Adjusting biaxial strain in the (010) plane to reach a target band gap in MgZn2CdO4 (Pm)

At which biaxial strain in the (010) plane does the band gap of MgZn2CdO4 (Pm) reach 2.46 eV, within 0.01 eV? We answer this with calculations using HSE06@PBE in GPAW. Before these calculations, the structures had been relaxed with PBEsol, which is a different method. The available settings are -1, 0, +1 and +2 %. Values between them cannot be run.

The first setting tried is 0 %, which gives 2.42 eV.

The value is below the target. With only one run we cannot tell which way to move, so we try -1 %. The result is 2.46 eV. This is within the tolerance, so the search ends.